Target: a Debye temperature of 402.1 K, within 10.0 K, for one of 12 crystals that contain oxygen. Calculations are done one at a time with MACE-MPA-0 in MACE. The mean atomic mass, already known, is listed for each candidate:

| candidate | structure | mean atomic mass (u) |
|---|---|---|
| ZrNb3O8 | Pmmm | 41.5 |
| ZrSi2GeO8 | Pm | 29.0 |
| Mg2ZnCdO4 | P4/mmm | 36.3 |
| KBaHfNbO6 | F-43m | 54.4 |
| SrCaSn2O6 | Fm-3m | 46.1 |
| BaYAu2O5 | P4/mmm | 77.8 |
| ErBi2ClO4 | P4/mmm | 85.6 |
| La3Sn2N3O4 | Immm | 63.3 |
| NaNb2FeO6 | P4/mmm | 36.1 |
| Hf2TeSO2 | P2_1 | 91.4 |
| ScTaO4 | C2/m | 48.3 |
| CaTiSO2 | P4/mmm | 30.4 |

Among crystals that contain oxygen, a higher mean atomic mass mostly goes with a lower Debye temperature, according to earlier results. The choice follows this. First candidate: CaTiSO2, with a Debye temperature of 619.0 K. Since the value is too high, a crystal with a higher mean atomic mass is chosen next. This is KBaHfNbO6, with 54.4 u, and it gives 535.5 K. To bring the value down, BaYAu2O5 is chosen (mean atomic mass 77.8 u, higher). Result: 238.3 K. The last two results, joined by a straight line, point to a mean atomic mass of about 64.9 u. Taking La3Sn2N3O4, at 63.3 u, gives 401.0 K. That matches. Search done after four runs.